Tuning the band gap of Mg4Zn3O7 (Cm) by strain along [001] under uniaxial stress

For Mg4Zn3O7 (Cm), the strain along [001] under uniaxial stress is varied until the band gap is 2.715 eV within 0.010 eV. All runs use LDA in SIESTA 5.4.2. Geometries come from a prior relaxation with PBEsol. No settings other than -3, -1.5, 0, +1.5 and +3 % are available for runs.

At -1.5 % the result is 2.682 eV. The result lies below the target, and a single run gives no direction. The run at 0 % gives 2.641 eV.

The last two runs, joined by a straight line, put the target at about -2.7 %. The run at -3 %, nearest available, gives 2.710 eV. That is close enough to the target, so the search stops here.